**Searching crystals that contain indium for a given maximum zone-centre phonon frequency without LO shift**

Which of 11 crystals that contain indium has a maximum zone-centre phonon frequency without LO shift of 227.7 cm⁻¹, within 5.0 cm⁻¹? This is answered by calculating the maximum zone-centre phonon frequency without LO shift of one candidate at a time, with r2SCAN+D3(BJ) in GPAW 26.7.0.

Below, the candidates are listed with their mean atomic mass, which did not need to be calculated for the search.

| candidate | mean atomic mass (u) |
|---|---|
| In2SeS (R3m) | 85 |
| InSe (P-6m2) | 97 |
| GaInS2 (P-6m2) | 62 |
| InAs (zinc blende) | 95 |
| InP (wurtzite) | 73 |
| InAs (wurtzite) | 95 |
| InS (P6_3/mmc) | 73 |
| In4Se3S (P3m1) | 91 |
| InSe (P6_3/mmc) | 97 |
| LiInS2 (I-42d) | 46 |
| AlGaInSb3 (P3m1) | 96 |

Among crystals that contain indium, earlier results suggest that the maximum zone-centre phonon frequency without LO shift mostly falls as the mean atomic mass rises. The search uses this to choose the next candidate.

The first candidate is In2SeS, and its maximum zone-centre phonon frequency without LO shift comes out as 270.0 cm⁻¹. That is above the target. The next candidate therefore has a higher mean atomic mass: InSe (P-6m2), at 97 u, which gives 228.6 cm⁻¹. This crystal fits the search, and no further candidates are needed.